The question is which of 10 films with (001) faces reaches an ionisation energy of 5.25 eV to within 0.10 eV. Candidates are calculated one after another with PBE in CP2K. Structural relaxation preceded these calculations and was done with PBEsol. Earlier calculations give the following values of band gap for the candidates.

```
candidate	crystal structure	film	band gap (eV)
TaAlO4(001)	C2/m	6.2 Å	4.42
SiO2(001)	rutile	5.4 Å	4.26
Zr5Si5S4O16(001)	–	13 Å, S at the surface	1.35
NbAlO4(001)	C2/m	12.3 Å	3.30
CsReN2F2(001)	C2/c	6.1 Å	1.76
PdSeS(001)	P2_1/c	5.8 Å	0.57
ScN(001)	rock salt	4.5 Å	0.47
RbCl(001)	rock salt	16.4 Å	4.82
PdPtTe4(001)	P2_1/c	6.6 Å	0.25
MgTa2O6(001)	P4_2/mnm	9.2 Å	2.66
```

Earlier results for films with (001) faces show that those with a larger band gap mostly have a higher ionisation energy. This guides the choice of candidates. The calculation of MgTa2O6(001), as first candidate, yields 7.64 eV. Since the value lies above the target, PdPtTe4(001) is chosen for its smaller band gap of 0.25 eV. Its result is 4.33 eV. Joining the two latest results by a straight line places the target near a band gap of 0.92 eV. PdSeS(001), with 0.57 eV, is the nearest remaining candidate and yields 5.19 eV. That identifies the crystal in question, and the search stops here.